Aim: among 14 crystals of two elements, find one with a mean nearest-neighbour distance of 2.518 Å, within 0.030 Å. Candidates are calculated one by one with PBE in VASP 6.6.1.

Candidates with their known mean atomic mass:

| candidate | structure | mean atomic mass (u) |
|---|---|---|
| Fe3Si | Fm-3m | 48.91 |
| CrSb2 | Pnn2 | 98.51 |
| HfAl | P4/mmm | 102.74 |
| Si2C | C2/m | 22.73 |
| MnZn3 | P6_3/mmc | 62.77 |
| Ge5Sn3 | Cm | 89.91 |
| AlIr | NiAs type | 109.60 |
| BaBr2 | P-62m | 99.05 |
| PdF2 | P4_2/mnm | 48.14 |
| AlSb | wurtzite | 74.37 |
| BeNi | CsCl type | 33.85 |
| Li3Bi | Fm-3m | 57.45 |
| CdCl2 | I-42d | 61.10 |
| Si9C | I-4 | 26.48 |

Guide for the search: in crystals of two elements, earlier results pair a higher mean atomic mass mostly with a larger mean nearest-neighbour distance.

First candidate: Ge5Sn3, with a mean nearest-neighbour distance of 2.596 Å.

A lower mean atomic mass should lower the result. Candidate AlSb (74.37 u) gives 2.696 Å.

The value for AlSb went the wrong way. The mean atomic mass is evidently not the only factor. Since the value is above the target, CdCl2 follows, with its lower mean atomic mass of 61.10 u. It gives 2.510 Å.

That matches the target within tolerance. The search ends with this crystal.